Among 11 crystals that contain platinum, a crystal with a density of 10.19 g/cm³ within 0.40 g/cm³ is sought. The density is obtained for one candidate after another from LDA calculations in GPAW 26.7.0. The mean atomic masses of the candidates are known beforehand and are tabulated below.

| candidate | structure | mean atomic mass (u) |
|---|---|---|
| Pt3SnS4 | Pmmm | 104.0 |
| CoPtRu2Si8 | P2/m | 56.7 |
| PtS2 | P6_3mc | 86.4 |
| FeNi4PdPt2 | Pmmm | 98.4 |
| CaPt2P2 | I4/mmm | 98.4 |
| Ni3Pt | Cu3Au type | 92.8 |
| PtRh | P4/mmm | 149.0 |
| Li2PtSb | F-43m | 82.7 |
| Pt2Mo | Immm | 162.0 |
| NbPt2Si3 | Pmc2_1 | 94.6 |
| PdPt | R-3m | 150.8 |

Within crystals that contain platinum, earlier results show a higher density for most of those with a higher mean atomic mass. This serves as a guide in choosing among the candidates.

For Pt2Mo, the first candidate, the calculated density is 18.51 g/cm³. To lower the result, the next crystal has a lower mean atomic mass: FeNi4PdPt2, at 98.4 u. Its calculation gives 13.69 g/cm³. With the result too high, a candidate with a lower mean atomic mass is selected, namely Li2PtSb at 82.7 u. It yields 9.13 g/cm³. A straight line through the last two results puts the target at a mean atomic mass of about 86.3 u. Of the remaining candidates, PtS2 comes nearest (86.4 u), and it gives 7.97 g/cm³. Against the expected tendency, PtS2 gives a result further from the target. The mean atomic mass evidently does not determine the outcome on its own, and the search proceeds. Since the result falls short of the target, the next candidate should have a higher mean atomic mass. This is NbPt2Si3 (94.6 u), which gives 10.59 g/cm³. This crystal matches the target of 10.19 g/cm³ within the tolerance. The search ends after five runs.